Adjusting pressure to reach a chosen density in YScAlN3 (I4mm)

For YScAlN3 (I4mm), I searched for the pressure that brings the density to 4.96 g/cm³ ± 0.01 g/cm³. All runs used PBEsol in VASP 6.6.1. Only the settings 0, 3, 6, 9 and 12 GPa are open to me for calculations.

I began with a run at 9 GPa, which gave 5.04 g/cm³.

The last value was too high. Because pressure raises the density, I chose 6 GPa for the next run, and it gave 4.97 g/cm³. The result lies within the tolerance of the target, so no further runs are needed.